The target is an elastic constant C44 of 84.01 GPa, within 3.00 GPa. There are 11 crystals that contain zirconium to choose from. Candidates are calculated one by one, using r2SCAN+rVV10 in the unnamed plane-wave code.

Each candidate's formation energy comes from an earlier calculation. The table gathers these values.

```
candidate           formation energy (eV/atom)
ZrTiSn2O6 (R3m)                         −2.606
Zr2SeS3 (P3m1)                          −1.802
La2Zr2O7 (Fd-3m)                        −3.857
ZrTiPb2O6 (P4/mmm)                      −2.641
Ca2ZrTiO6 (P4/mmm)                      −3.426
ZrWTe2S2 (P-6m2)                        −0.721
ZrTiSnPbO6 (R3m)                        −2.635
ZrMoS4 (P-6m2)                          −1.265
Li2ZrWO6 (P4/m)                         −2.657
ZrC (rock salt)                         −1.077
Lu2Zr2O7 (Fd-3m)                        −3.770
```

Earlier results for crystals that contain zirconium show a trend. Those with a higher formation energy mostly have a lower elastic constant C44. This guides the choice. First comes ZrTiSnPbO6. Its result is 31.45 GPa. That is too low. So the next crystal should have a lower formation energy. The choice is Lu2Zr2O7, with a formation energy of −3.770 eV/atom. It gives 88.48 GPa. This lies above the target. A higher formation energy should help. Ca2ZrTiO6 is taken next, with a formation energy of −3.426 eV/atom. The result is 82.15 GPa. That is close enough to 84.01 GPa. So this crystal is the answer. It took three runs.